Using PBEsol in VASP 6.6.1, we calculate the minimum direct gap of 10 crystals of two elements one by one until one reaches 0.5 eV within 0.1 eV. A relaxation with LDA precedes these calculations and fixes the structures.

Each candidate comes with a known mean atomic mass, listed below.

```
candidate    structure  mean atomic mass (u)
GaN        zinc blende                    42
GaN          rock salt                    42
Ba3Pb2        P4_32_12                   165
TiO2            rutile                    27
SiC             P6_3mc                    20
GaN           wurtzite                    42
Al2O3             C2/m                    20
Ba3Si2        P4_32_12                    94
Si3Ge             P3m1                    39
Ta2O5             Cmmm                    63
```

Earlier results for crystals of two elements show that those with a higher mean atomic mass mostly have a smaller minimum direct gap. This guides the choice of candidates. The first candidate is TiO2, and its minimum direct gap comes out as 1.9 eV. The result exceeds the target. We therefore pick Ba3Si2, whose mean atomic mass is higher at 94 u, and obtain 0.5 eV. It is the crystal the search is after, so no further candidate is checked.